Identifying a crystal with the required band gap from among crystals that contain tantalum

Which of 8 crystals that contain tantalum has a band gap of 1.89 eV, within 0.08 eV? Candidates are calculated one by one, using PBEsol in SIESTA. Before these calculations, all structures had been relaxed using PBE. The mean atomic mass of each candidate is already known and is listed below.

| candidate | structure | mean atomic mass (u) |
|---|---|---|
| TaNbC2 | P-6m2 | 74 |
| Ta2Pb2O7 | Fd-3m | 81 |
| TaVC2 | P-6 | 64 |
| K2TaNbO6 | R3m | 45 |
| Ta3Nb3Pb2 | R32 | 154 |
| TaNb3C2N2 | Pmm2 | 64 |
| Na3Ta2AgSb2O12 | R3 | 49 |
| LiTaO3 | R-3 | 47 |

Past results for crystals that contain tantalum suggest that a higher mean atomic mass mostly means a smaller band gap, and this is used to guide the search.

TaVC2 was calculated first and gives 0.00 eV.

This is below the target, so a crystal with a lower mean atomic mass was chosen next: K2TaNbO6, whose mean atomic mass is 45 u. It gives 2.12 eV.

The last two results, joined by a straight line, point to a mean atomic mass of about 47 u. LiTaO3, with 47 u, is the closest remaining candidate and gives 4.40 eV.

The result for LiTaO3 moved away from the target, contrary to the rule of thumb, so the mean atomic mass is not the only factor at work. Being too high, this points towards a higher mean atomic mass. The candidate Na3Ta2AgSb2O12, with a mean atomic mass of 49 u, gives 1.84 eV.

This crystal meets the requirement, and no further candidates need checking.